The question is which of 9 crystals that contain sulfur has a band gap of 0.385 eV, within 0.060 eV. I calculated the band gap with PBEsol+D3(BJ) in GPAW 26.7.0, one candidate at a time. The crystal structures were relaxed beforehand with a different method, PBE. The table lists the mean atomic mass of each candidate, which was known beforehand:

```
candidate  structure  mean atomic mass (u)
Cu4SeS          Amm2                 60.87
Cd3TeSeS        P3m1                 95.98
AlGa2InS6         Cm                 47.36
Cs2S3         Cmc2_1                 72.40
Zn2CdS3        I-4m2                 56.56
ZnCdSeS          R3m                 72.21
CdSO4         Pmn2_1                 34.74
AuSbS2          C2/m                 95.71
Hg2SeS          P3m1                128.05
```

Among crystals that contain sulfur, the earlier data show mean atomic mass and band gap mostly moving in opposite directions: a higher mean atomic mass usually means a smaller band gap. The choice of candidates follows that.

AlGa2InS6 comes first, at 0.895 eV. That's too high, so next is a crystal with a higher mean atomic mass: Cu4SeS, at 60.87 u. It gives 0.358 eV. This crystal fits 0.385 eV, which means the search is over after two runs.